Question: which of 10 films that contain silicon has a density of states near the Fermi level of 0.86 states/eV per atom, within 0.02 states/eV per atom? The density of states near the Fermi level is calculated with LDA in CP2K 2026.2, one candidate at a time. Below is the mean nearest-neighbour distance for each candidate, taken from earlier calculations.

| candidate | crystal structure | film | mean nearest-neighbour distance (Å) |
|---|---|---|---|
| Co3Ni2Si10(001) | C2/m | 8.0 Å | 2.2665 |
| Ni2SiGe(010) | P2_1/m | 6.7 Å | 2.2439 |
| SiSn2(110) | – | 12 Å, Si at the surface | 2.7917 |
| Ti5Al2Si3(010) | – | 9 Å, Al at the surface | 2.4644 |
| TiNiSi4(11-20) | R-3m | 3.6 Å | 2.2755 |
| TiSi2(001) | Fddd | 6.4 Å | 2.5080 |
| TiSiGe(001) | C2/c | 6.5 Å | 2.5454 |
| LaNi2Si(11-20) | R-3m | 4.0 Å | 2.4101 |
| AlNi4Si3(001) | – | 11 Å, Al at the surface | 2.2455 |
| TiCoSi(100) | Pnma | 12.1 Å | 2.3061 |

In films that contain silicon, the density of states near the Fermi level is mostly higher where the mean nearest-neighbour distance is larger. Earlier results show this, and we use it to choose.

For Co3Ni2Si10(001), the first candidate, the calculation gives 0.49 states/eV per atom. The result is below the target. So the next pick is TiSi2(001), with a larger mean nearest-neighbour distance of 2.5080 Å. It gives 0.87 states/eV per atom. This is the crystal that was sought.